**Locating the biaxial strain in the (001) plane that sets the mean nearest-neighbour distance of MgZn2O3 (Cm)**

Calculations with LDA in Quantum ESPRESSO were used to find the biaxial strain in the (001) plane at which MgZn2O3 (Cm) has a mean nearest-neighbour distance of 1.9519 Å, within 0.0008 Å. The calculations are limited to -1.5, -0.75, 0, +0.75 and +1.5 %.

The initial run at 0 % resulted in 1.9445 Å.

So far the result is too low. It is known that stretching a crystal usually moves its atoms apart. The search therefore moves to +0.75 %. There the value is 1.9484 Å.

A linear estimate from the last two runs places the target near +1.42 %. We used the nearest available setting, +1.5 %, and obtained 1.9523 Å.

This lies within the tolerance of the target value. No further runs are needed.